Which of 14 crystals that contain nitrogen has a band gap of 1.794 eV, within 0.100 eV? Band gap is calculated one candidate at a time with PBE+D3(BJ) in SIESTA. The input structures are PBEsol relaxed structures.

Candidates and their known mean atomic mass:

| candidate | mean atomic mass (u) |
|---|---|
| SiGeSnN4 (P2_1/m) | 39.4 |
| GaN (R-3m) | 41.9 |
| Si3N4 (P6_3/m) | 20.0 |
| Al2InN3 (Cmc2_1) | 35.1 |
| Al2GaN3 (Cmc2_1) | 27.6 |
| Ga3InN4 (P3m1) | 47.5 |
| GaAlN2 (P3m1) | 31.2 |
| Ga3InN4 (P-4m2) | 47.5 |
| Al4GaInN6 (Cm) | 31.4 |
| SiGeN2O (P2_1) | 28.9 |
| Ga3AlN4 (Pm) | 36.5 |
| SiGe3N4O2 (P1) | 33.4 |
| B5P4N (Cm) | 19.2 |
| Si3Ge3N8 (C2) | 29.6 |

In earlier results for crystals that contain nitrogen, the band gap is mostly smaller when the mean atomic mass is higher. This is used to pick candidates.

Run 1 is GaAlN2, with band gap at 2.994 eV.

To bring the result down, GaN was tried, having a higher mean atomic mass of 41.9 u. It gives 0.834 eV.

Linear estimate from the last two results: mean atomic mass about 37.1 u. Closest remaining is Ga3AlN4, at 36.5 u, giving 2.532 eV.

By a straight line through the last two points, the target lies near 38.8 u in mean atomic mass. SiGeSnN4 (39.4 u) is nearest and gives 1.848 eV.

That meets the target. The search ends with this crystal after four runs.